We sought the strain along the line at right angles to a shortest lattice vector under uniaxial stress at which the minimum direct gap of Bi3SbSe6 (single layer) reaches 1.040 eV, within 0.006 eV, using PBE calculations in GPAW 26.7.0. For the geometries, we relied on an earlier relaxation with PBEsol. Only the settings -1, 0, +1 and +2 % are accessible in the present set of runs.

A first calculation at +1 % results in 1.098 eV. To establish a direction after this too-high value, we calculated at +2 %, obtaining 1.044 eV. Since this result is within the tolerance, no further runs were needed. In total, the search took two runs.